The task is to pick, from 11 aluminium-doped crystals, a crystal whose maximum gap near the Fermi level is 5.5 eV, give or take 0.1 eV. Each candidate is calculated in turn with PBE, using GPAW 26.7.0. The table below lists the distance to the site's neighbours of each candidate, known from earlier calculations.

```
candidate  crystal structure                                                                defect  mean distance to neighbours (Å)
ZnSe             zinc blende                                            Al-doped, cell of 32 atoms                           2.4576
CdZnS2                  P3m1                                            Al-doped, cell of 36 atoms                           2.3394
HfSiC2                  P3m1                                            Al-doped, cell of 32 atoms                           2.0883
Si5GeSn2                  Pm                                            Al-doped, cell of 32 atoms                           2.5154
GaAs             zinc blende                                            Al-doped, cell of 32 atoms                           2.4844
Cd2HgSeS2               P3m1                                            Al-doped, cell of 24 atoms                           2.4106
Si2Ge                   C2/m                                            Al-doped, cell of 24 atoms                           2.4440
Si3Ge2                   R3m                                            Al-doped, cell of 40 atoms                           2.4590
ZnCdSeS                  R3m                                            Al-doped, cell of 28 atoms                           2.3846
ZnGeO3                   R-3                                            Al-doped, cell of 40 atoms                           1.9389
BaGeF6                  R-3m  Al-doped, +1.6% biaxial strain in the (0001) plane, cell of 32 atoms                           1.8329
```

Earlier calculations on aluminium-doped crystals show a trend that guides our choice: crystals of this kind with a larger distance to the site's neighbours mostly have a smaller maximum gap near the Fermi level.

1. First we take Al-doped Si3Ge2, for which the maximum gap near the Fermi level is 0.2 eV.
2. Too low. So the next pick has a smaller distance to the site's neighbours. Al-doped BaGeF6, with 1.8329 Å, gives 5.5 eV.

This falls within the tolerance, so the search is complete after two runs, and this crystal is our answer.